# Finding a crystal with a chosen density among crystals of space group P6_3/mmc

This section records a search among 12 crystals of space group P6_3/mmc for one with a density of 11.92 g/cm³, with a tolerance of 0.30 g/cm³. Candidates are calculated one after another with r2SCAN using the unnamed code. The mean atomic mass of each candidate is already known and is listed below.

| candidate | mean atomic mass (u) |
|---|---|
| Cs3Sc2Br9 | 86.27 |
| Mg | 24.30 |
| KBr | 59.50 |
| Hg | 200.59 |
| GaSb | 95.74 |
| KF | 29.05 |
| KI | 83.00 |
| MgH | 12.66 |
| GaS | 50.89 |
| KCl | 37.27 |
| Te | 127.60 |
| Ni2Ge | 63.34 |

Earlier results for crystals of space group P6_3/mmc show that those with a higher mean atomic mass mostly have a higher density. This trend, which holds for crystals of space group P6_3/mmc, guides the choice of candidates.

For KBr, the first candidate, the density comes out at 2.21 g/cm³.

Too low, so the search moves to a higher mean atomic mass. Hg, at 200.59 u, yields 12.11 g/cm³.

This crystal matches the target within the tolerance and is the one sought.